# Matching a desired electron affinity within films with (010) faces that contain oxygen

A crystal with an electron affinity of 4.289 eV, within 0.090 eV, is sought among 8 films with (010) faces that contain oxygen. One candidate at a time is calculated with PBE in Quantum ESPRESSO. We list the mean nearest-neighbour distance of the candidates in the table below. The values are taken from earlier calculations.

<table>
<tr><th>candidate</th><th>crystal structure</th><th>film</th><th>mean nearest-neighbour distance (Å)</th></tr>
<tr><td>SnSiO4(010)</td><td>Cmmm</td><td>6.5 Å</td><td>1.86</td></tr>
<tr><td>La2ScInO6(010)</td><td>P2_1/c</td><td>11.5 Å</td><td>2.16</td></tr>
<tr><td>HfTiO4(010)</td><td>Pc</td><td>15.0 Å</td><td>1.90</td></tr>
<tr><td>MgTiCu2O4(010)</td><td>C2/m</td><td>7.6 Å</td><td>1.87</td></tr>
<tr><td>ZrTiPb2O6(010)</td><td>Amm2</td><td>16.1 Å</td><td>2.03</td></tr>
<tr><td>HfGeN2O(010)</td><td>Cc</td><td>12.5 Å</td><td>1.83</td></tr>
<tr><td>Ti2N2O(010)</td><td>Cc</td><td>7.7 Å</td><td>1.88</td></tr>
<tr><td>SiGeO4(010)</td><td>Pc</td><td>7.1 Å</td><td>1.64</td></tr>
</table>

For films with (010) faces that contain oxygen, earlier results link the mean nearest-neighbour distance to the electron affinity. Those with a larger mean nearest-neighbour distance mostly have a smaller electron affinity. The search makes use of this trend.

Candidate 1 is La2ScInO6(010). Its electron affinity is 2.783 eV. The value lies below the target. The next choice is HfTiO4(010), with a smaller mean nearest-neighbour distance of 1.90 Å. It gives 4.337 eV. The result agrees with the target of 4.289 eV within the tolerance. This crystal is the one looked for.